Selection of a crystal with a specified minimum direct gap from crystals of two elements

Among 13 crystals of two elements, one with a minimum direct gap of 1.81 eV, within 0.20 eV, was sought. The minimum direct gap was calculated for one candidate at a time with VASP at the r2SCAN+rVV10 level. Structural relaxation had been performed with r2SCAN before the calculations reported here. The mean atomic mass, already known for each candidate, is listed in the following table.

```
candidate  structure  mean atomic mass (u)
Si5Ge3          Pmm2                 44.79
BaO2            Pa-3                 56.44
ZrO2        I4_1/amd                 41.07
FeAs2           Pnnm                 68.56
TlS           I4/mcm                118.22
ZrO2        fluorite                 41.07
WO3           P6/mmm                 57.96
Ta2O5           Cmmm                 63.13
SiGe5           P3m1                 65.21
SiO2        I4_1/amd                 20.03
In2O3           R-3c                 55.53
TiO2          rutile                 26.62
WS3             Cmcm                 70.00
```

Among crystals of two elements, a higher mean atomic mass has mostly been found together with a smaller minimum direct gap in earlier results. The choice of the next candidate is guided by this.

1. The first candidate was WS3, for which a minimum direct gap of 0.57 eV was obtained.
2. Since the last result was too low, a candidate with a lower mean atomic mass was taken. For In2O3 (55.53 u), 1.77 eV was obtained.

This crystal is therefore the one that was sought, and the search is ended.